This search covers 11 crystals that contain aluminium. The aim is an effective hole mass of 0.44 mₑ, within 0.02 mₑ, calculated with PBE in SIESTA 5.4.2, one crystal after another. We take structures that were relaxed beforehand with PBEsol, not with the method of these calculations.

For each candidate, the minimum direct gap is already known from earlier calculations. The table collects these values.

<table>
<tr><th>candidate</th><th>structure</th><th>minimum direct gap (eV)</th></tr>
<tr><td>MgAl2Se2S2</td><td>I4_1md</td><td>1.9</td></tr>
<tr><td>Sc3AlGaN5</td><td>Cm</td><td>1.4</td></tr>
<tr><td>Al4SbAs3</td><td>R3m</td><td>0.9</td></tr>
<tr><td>Sc2Al2InN5</td><td>R3m</td><td>1.7</td></tr>
<tr><td>AlIn4As3P2</td><td>C2</td><td>0.6</td></tr>
<tr><td>YAl7N8</td><td>Cmmm</td><td>3.2</td></tr>
<tr><td>AlInAs2</td><td>F-43m</td><td>0.8</td></tr>
<tr><td>Al6Sb5As</td><td>Pm</td><td>0.8</td></tr>
<tr><td>Zn2Al3InO8</td><td>R-3m</td><td>3.1</td></tr>
<tr><td>ScAl2GaN4</td><td>P4mm</td><td>0.7</td></tr>
<tr><td>AlGa4Sb5</td><td>R3m</td><td>0.3</td></tr>
</table>

Within crystals that contain aluminium, earlier results show that a larger minimum direct gap mostly means a larger effective hole mass. The search relies on this rule for these crystals only. AlIn4As3P2 goes first, with an effective hole mass of 0.12 mₑ. The result lies below the target. Next is Sc3AlGaN5, whose minimum direct gap is larger (1.4 eV), and it yields 0.45 mₑ. The result meets the target of 0.44 mₑ, so this crystal is the answer.